The aim is to find the pressure at which ZrZnH6 (R-3m) has a lattice parameter c of 15.605 Å, to within 0.050 Å. Runs are made with PBEsol in VASP. The available settings are 0, 5, 10 and 20 GPa. Runs at other values are not possible.

We start at 0 GPa and obtain 16.509 Å. So far the result is too high. From physics we know that pressure usually shortens the lattice parameters. Following that, the next run is at 5 GPa, which gives 16.226 Å. Drawing a straight line through the last two points puts the target near 16.0 GPa. We run at 20 GPa, the closest setting, and get 15.597 Å. Since this lies within the tolerance, the setting is accepted and the search ends.